Ionisation energy of SnO (P4/nmm) as a function of number of layers

The number of layers is sought at which the ionisation energy of SnO (P4/nmm) comes to 4.24 eV, within 0.06 eV. The ionisation energy is calculated with r2SCAN+rVV10 in the unnamed plane-wave code. Given: calculations can be carried out at 1, 2, 3 and 5 layers and at no intermediate or further setting.

At 3 layers, the first run gives 4.41 eV. Since the value is too high and one run cannot show the direction, the next run is at 1 layer. It gives 5.85 eV. Going the other way, to 5 layers: 4.25 eV. That meets the target of 4.24 eV within the tolerance, so no further run is needed.

Summary of runs in the sequence carried out:

```
layers	ionisation energy (eV)
3	4.41
1	5.85
5	4.25
```